Which number of layers gives MoSe2 (P6_3/mmc) a band gap of 0.96 eV, within 0.02 eV? To find out, we ran rVV10 calculations in the unnamed code at several settings. We were able to run the calculations at 1, 2, 3 and 4 layers, and at no other settings.

The first run, at 4 layers, gives 0.89 eV. Since the value from the first run is too low and that run already used the end of the range, every remaining candidate lies on one side. The next candidate, 2 layers, gives 1.11 eV. The values at 2 layers and 4 layers lie on opposite sides of the target, so 3 layers is chosen next. The result is 0.95 eV. This is within the tolerance of the target, so the search ends here.

The complete set of runs, in order of execution, is given in the table that follows.

| layers | band gap (eV) |
|---|---|
| 4 | 0.89 |
| 2 | 1.11 |
| 3 | 0.95 |